# Target lattice thermal conductivity at 300 K in crystals of space group I-4

The lattice thermal conductivity at 300 K of 13 crystals of space group I-4 is calculated one by one with PBEsol (VASP) until one reaches 40 W/(m K) within 1 W/(m K). Candidates with their transverse speed of sound, as calculated before:

```
candidate  transverse speed of sound (km/s)
LiSnBO4                                 3.1
ZnGa2S4                                 2.8
ScAl2InN4                               4.0
GaAsS4                                  2.1
In2CdSe4                                1.7
Al2CdSe4                                2.1
Ga2CdSe4                                2.0
AlPS4                                   2.6
LiGeBS4                                 2.9
Zr2SiGeO8                               4.1
Ga2HgS4                                 2.1
Si9Ge                                   4.8
Al2CdS4                                 2.7
```

The choice of candidates relies on earlier results for crystals of space group I-4, in which a higher transverse speed of sound has mostly come with a higher lattice thermal conductivity at 300 K.

Run 1, Al2CdS4: lattice thermal conductivity at 300 K 7 W/(m K). Below target, so higher transverse speed of sound next: Si9Ge, transverse speed of sound 4.8 km/s, gives 45 W/(m K). Above target, so lower transverse speed of sound next: Zr2SiGeO8, transverse speed of sound 4.1 km/s, gives 11 W/(m K). Search closed without a match. From the results so far and the rule guiding the search, the wanted crystal should have a transverse speed of sound between 4.1 km/s and 4.8 km/s. None of the untried candidates falls in that range. Closest result: Si9Ge, at 45 W/(m K). Stopped after three runs.